**The density of crystals that contain tellurium: a targeted search**

The question addressed here is which of 10 crystals that contain tellurium has a density of 6.49 g/cm³, within 0.10 g/cm³. The density is calculated with PBEsol in Quantum ESPRESSO, one candidate at a time. The mean atomic mass of each candidate is already known and is listed below.

```json
[
  {"candidate": "LiInTe2", "structure": "P3m1", "mean atomic mass (u)": 94.24},
  {"candidate": "KMo3Te3", "structure": "P6_3/m", "mean atomic mass (u)": 101.39},
  {"candidate": "Hg4Te3Se", "structure": "I-42m", "mean atomic mass (u)": 158.02},
  {"candidate": "Al2TeS", "structure": "P4/mmm", "mean atomic mass (u)": 53.41},
  {"candidate": "ZrTe2", "structure": "C2/m", "mean atomic mass (u)": 115.47},
  {"candidate": "HgCdTe2", "structure": "R-3m", "mean atomic mass (u)": 142.05},
  {"candidate": "Sc4Te3Se3", "structure": "C2", "mean atomic mass (u)": 79.95},
  {"candidate": "PbTe", "structure": "P6_3/mmc", "mean atomic mass (u)": 167.40},
  {"candidate": "VTe", "structure": "Cmcm", "mean atomic mass (u)": 89.27},
  {"candidate": "MgMn3Te4", "structure": "P-43m", "mean atomic mass (u)": 87.44}
]
```

The choice is guided by earlier results for crystals that contain tellurium, in which those with a higher mean atomic mass mostly also have a higher density.

A first calculation for Sc4Te3Se3 yields 5.29 g/cm³. The result lies below the target. Moving to a higher mean atomic mass, the next candidate is ZrTe2, at 115.47 u, and it gives 6.72 g/cm³. A straight line through the last two results puts the target at a mean atomic mass of about 109.76 u. Of the remaining candidates, KMo3Te3 comes nearest (101.39 u), and it gives 6.48 g/cm³. This crystal is therefore the one sought, and the search ends.